The elastic constant C12 of C (P6_3/mmc) as a function of the pressure

Using Quantum ESPRESSO with rev-vdW-DF2, we search for the pressure at which the elastic constant C12 of C (P6_3/mmc) equals 196.7 GPa to within 2.0 GPa. Only the following settings can be computed: 0, 2, 4 and 8 GPa.

At 0 GPa, the first calculation yields 184.5 GPa. Since the first run sat at an extreme setting and gave too low a value, only one direction is left to search. The next run used 4 GPa. It gave 209.7 GPa. Fitting a straight line to the last two points, we expect the target at roughly 1.9 GPa. The closest available choice, 2 GPa, yields 197.9 GPa. Since this falls within the tolerance, the search ends after three runs.